**Which of the films with (10-10) faces reaches a target maximum atomic spin moment**

To identify which of 8 films with (10-10) faces has a maximum atomic spin moment of 3.595 μB within 0.020 μB, we calculate the candidates one at a time with LDA in SIESTA.

For each candidate, the mean nearest-neighbour distance is known from earlier calculations and appears in the table below.

| candidate | film | mean nearest-neighbour distance (Å) |
|---|---|---|
| Cr3Te2Se(10-10) | 10 Å, Se at the surface | 2.6985 |
| CrPtBiSb(10-10) | 7 Å, Bi at the surface | 2.7036 |
| CrTe(10-10) | 10 Å, Te at the surface | 2.7419 |
| Cr3Te2S(10-10) | 10 Å, S at the surface | 2.6511 |
| CrPtSbAs(10-10) | 7 Å, As at the surface | 2.6087 |
| NiPd(10-10) | 9 Å, Ni at the surface | 2.4492 |
| CrPtSbP(10-10) | 7 Å, P at the surface | 2.5424 |
| CrPtSb2(10-10) | 7 Å, Sb at the surface | 2.6881 |

Among films with (10-10) faces, a larger mean nearest-neighbour distance mostly goes with a larger maximum atomic spin moment in earlier results. We use this trend to choose the next candidate. Starting with NiPd(10-10), we find a maximum atomic spin moment of 0.774 μB. The value falls short of the target, and we choose CrTe(10-10), whose mean nearest-neighbour distance is larger at 2.7419 Å. It gives 3.583 μB. With this result, the search finds the crystal that matches the target of 3.595 μB.